Runs with LDA in VASP are used to determine the strain along [001] under uniaxial stress at which BaSrZr2O6 (Pmm2) has a minimum direct gap of 3.479 eV, within 0.020 eV. Results can only be obtained for -2.4, 0, +1.2 and +2.4 %.

A first run at 0 % yields 3.446 eV. This is too low, and a single run does not show which way to move, so a second run is made at +2.4 %. It gives 3.613 eV. With the target between the values found at 0 % and +2.4 %, the next run is made at +1.2 %, giving 3.524 eV. Neither 0 % nor +1.2 % gives a result within the tolerance, although the target, 3.479 eV, lies between them. The closer of the pair is 0 %, at 3.446 eV. Interpolating linearly between them gives an estimate of about +0.5 %.